Which of the 15 crystals that contain iodine has a mean nearest-neighbour distance of 2.8803 Å, to within 0.0400 Å? Calculations with r2SCAN in the unnamed code answer this, taking one candidate at a time.

Known mean atomic mass of the candidates:

```
candidate,mean atomic mass (u)
LaI2 (fluorite),130.90
NaHg2SI (P4/mmm),116.63
Cs2PtI3F3 (Fmm2),99.84
Ag2I3 (R-3c),119.29
K4PI (R-3m),52.38
KSnI3 (cubic perovskite),107.70
LiI3O8 (P-4),42.97
Cs2AuBiI6 (P4/mmm),143.32
Cs2Pb2I5Br (I4/mmm),139.46
Sc8P3I3 (C2/m),59.52
Y4PIO4 (C2/m),57.75
Hf2ZnIN3 (P4/mmm),84.47
Na3CrI6 (P-31c),88.24
KNaBi8I2O12 (Immm),90.82
LiTlIBr (R3m),104.53
```

Earlier results for crystals that contain iodine show that those with a higher mean atomic mass mostly have a larger mean nearest-neighbour distance. This guides the choice of the next candidate.

Run 1: LaI2, 3.3995 Å.

The value is above the target, which calls for a lower mean atomic mass. Cs2PtI3F3, at 99.84 u, gives 2.4998 Å.

A straight line through the last two results puts the target at a mean atomic mass of about 112.98 u. Of the crystals left, NaHg2SI comes nearest, with 116.63 u, and gives 2.8707 Å.

The tolerance is met, and this crystal is the one looked for. The search took three runs.